For CaO (rock salt), the aim is to find the biaxial strain in the (110) plane at which the minimum direct gap comes to 3.840 eV within 0.010 eV. Calculations with PBEsol, carried out in VASP 6.6.1, settle the matter. The calculations, however, can be carried out only at the settings -3.6, -2.4, -1.2 and 0 %, and the answer must therefore be sought among these values.

At -3.6 %, the starting point, the result is 3.684 eV. The search began at an end of the available settings, where the result proved too low. With every remaining option on the opposite side, the natural next step was -1.2 %, and it produced 3.834 eV. The result falls within the tolerance of the target, and the search is complete after two runs.